A target formation energy among crystals of three elements

The question is which of 10 crystals of three elements has a formation energy of -2.1071 eV/atom, to within 0.1000 eV/atom. Candidates are calculated one after the other with r2SCAN in the unnamed code.

The following table gives the known mean atomic mass of each candidate.

| candidate | structure | mean atomic mass (u) |
|---|---|---|
| HfTi3O8 | P-4m2 | 38 |
| TaWN | P3m1 | 126 |
| LuAsO4 | I4_1/amd | 52 |
| AlCu2Ag | P4mm | 65 |
| AlBiO3 | I4/mcm | 57 |
| ZrW3C4 | R-3m | 86 |
| Ga2InP3 | Imm2 | 58 |
| Mg2Zn3O5 | Imm2 | 32 |
| AlGa3P4 | Amm2 | 45 |
| Zr2CN | P-3m1 | 52 |

Among crystals of three elements, the mean atomic mass and the formation energy mostly rise together, according to earlier results. The search uses this relation.

First, AlCu2Ag is examined. Its formation energy is -0.0580 eV/atom. The value exceeds the target, so the search moves to a lower mean atomic mass. The next candidate, Mg2Zn3O5, has 32 u. It yields -2.1128 eV/atom. This crystal meets the target of -2.1071 eV/atom within the tolerance. Two runs were needed in total.